# Required pressure for a target lattice parameter a in InTe (rock salt)

We need the pressure that brings the lattice parameter a of InTe (rock salt) to 6.0056 Å, within 0.0070 Å. Runs are made with PBEsol in Quantum ESPRESSO 7.5. Results can be obtained only for 0, 1, 2 and 4 GPa.

We begin at 0 GPa and get 6.1493 Å. Current result: too high. From physics, pressure usually shortens the lattice parameters. So the search moves to 2 GPa. Result: 6.0731 Å. A straight line through the last two runs reaches the target at about 3.8 GPa. The nearest available setting is 4 GPa. It gives 6.0095 Å. That meets the target of 6.0056 Å within the tolerance. No further runs are needed.